### Looking for the pressure that gives HfTi2NbO8 (Cmm2) the wanted maximum atomic spin moment

Goal for HfTi2NbO8 (Cmm2): find the pressure at which its maximum atomic spin moment reaches 0.23 μB, within 0.01 μB. We calculate this with PBEsol in VASP. The available settings are limited to 0, 2.5, 5 and 10 GPa, and the answer must be sought among these.

At 0 GPa the first run comes out at 0.28 μB.

Since the first run already used an extreme setting and its value was too high, the search can only move one way. 2.5 GPa is next and gives 0.26 μB.

Going by a linear estimate, about 6.2 GPa. The nearest setting is 5 GPa, giving 0.23 μB.

This falls within the tolerance of the target, and the search ends after three runs.

Here are all the runs from above, in the order they were made:

| pressure (GPa) | max. spin moment of an atom (μB) |
|---|---|
| 0 | 0.28 |
| 2.5 | 0.26 |
| 5 | 0.23 |